Here the task is to find, among 11 crystals that contain tellurium, a crystal whose band gap is 1.15 eV, with a tolerance of 0.08 eV. Each candidate is calculated separately with G0W0@PBE, running VASP 6.6.1. The geometries used here come from an earlier relaxation with PBEsol, which is a different method. For every candidate the mean atomic mass is known in advance, as the following table shows.

| candidate | structure | mean atomic mass (u) |
|---|---|---|
| K2Te | antifluorite | 68.6 |
| MgZnTe2 | P3m1 | 86.2 |
| TeO3 | R-3c | 43.9 |
| Li8Te3S | Pm-3m | 39.2 |
| TiRuTe | half-Heusler | 92.2 |
| MgCdTe2 | R3m | 98.0 |
| ZnCdTeSe | P3m1 | 96.1 |
| ScBiTeO2 | I4mm | 82.7 |
| Ca4Te3Se | Pm-3m | 77.8 |
| CaZnTeSe | P3m1 | 78.0 |
| CaMgTe2 | P3m1 | 79.9 |

Earlier results for crystals that contain tellurium show that those with a higher mean atomic mass mostly have a smaller band gap. I use this to guide my choice.

For ScBiTeO2, the first candidate, I find 1.51 eV.

The result is too high. The next candidate should have a higher mean atomic mass, so I take TiRuTe, with 92.2 u, and obtain 1.15 eV.

The result lies within the tolerance of the target, which makes this the crystal I wanted.